This search aimed to find the share of Ga replaced by In that brings the mean nearest-neighbour distance of Ga2SbAs (P-4m2) to 2.707 Å, within 0.009 Å. All runs used PBEsol in VASP. Runs were only possible at 0, 25, 50, 75 and 100 %.

The first run, at 0 %, gave 2.523 Å. After the first run at the end of the range gave too low a value, the only settings left were on one side of it. We ran 50 % next. The result was 2.582 Å.

The last step went the right way but not far enough, so the next run was at 75 %, further on. It gave 2.597 Å. Still short of the target, though moving the right way. We went on to 100 %, which gave 2.702 Å. The value was within the tolerance, so we stopped after four runs.